Status of the search among crystals that contain oxygen for a wanted density

The question is which of 11 crystals that contain oxygen has a density of 6.1 g/cm³, within 0.2 g/cm³. I answer it by calculating the candidates one after another with BLYP+D3(BJ) in the unnamed plane-wave code. The following table lists the known mean atomic mass for each candidate.

| candidate | structure | mean atomic mass (u) |
|---|---|---|
| MgZn2O3 | P-3m1 | 33.84 |
| NiO | rock salt | 37.35 |
| SnO2 | rutile | 50.24 |
| TiO2 | P2_1/c | 26.62 |
| CaO | rock salt | 28.04 |
| CoO | rock salt | 37.47 |
| HfPbO3 | cubic perovskite | 86.74 |
| HfO2 | P2_1/c | 70.16 |
| MgO | rock salt | 20.15 |
| HfO2 | rutile | 70.16 |
| TiO2 | Pbcn | 26.62 |

I used a trend from earlier results for crystals that contain oxygen. Those with a higher mean atomic mass mostly also have a higher density.

First I calculated SnO2, and the density is 6.7 g/cm³.

Since the result is too high, I moved to NiO, whose mean atomic mass is lower at 37.35 u. The result is 6.6 g/cm³.

Above target, so the next candidate is MgZn2O3, with a lower mean atomic mass of 33.84 u. It gives 5.8 g/cm³.

At this stage I have no further candidate to try. According to my results and the rule behind the search, the mean atomic mass of the wanted crystal should be between 33.84 u and 37.35 u, and none of the untried crystals lies there. The closest I reached was 5.8 g/cm³, for MgZn2O3.